## Choice of biaxial strain in the (010) plane for a required mean nearest-neighbour distance in Fe2NiPt (Pmm2)

We need the biaxial strain in the (010) plane that brings the mean nearest-neighbour distance of Fe2NiPt (Pmm2) to 2.540 Å, within 0.002 Å. Runs are made with CHGNet 0.3.0 in the chgnet package. The run grid is fixed at -1.5, -1, -0.5 and 0 %. Points between these settings cannot be run.

We begin at -1.5 % and get 2.530 Å. Current result: too low. From physics, stretching a crystal usually moves its atoms apart. So the search moves to -0.5 %. Result: 2.550 Å.

A linear estimate puts the target near -1.00 %. The run at -1 %, the nearest available, gives 2.540 Å. That meets the target of 2.540 Å within the tolerance. No further runs are needed.